Lattice parameter b of CoNiSiGe (Pmmm) as a function of pressure

Target: a lattice parameter b of 3.980 Å (tolerance 0.004 Å) for CoNiSiGe (Pmmm), adjusted through the pressure. Method: PBEsol, GPAW. The computed settings are restricted to 0, 3, 6, 9 and 12 GPa.

Starting at 3 GPa, the calculation gives 4.016 Å. The value obtained so far is too high, and pressure usually shortens the lattice parameters. The search therefore moved to 9 GPa, where the result is 3.978 Å. This meets the target within the tolerance, so the search terminates.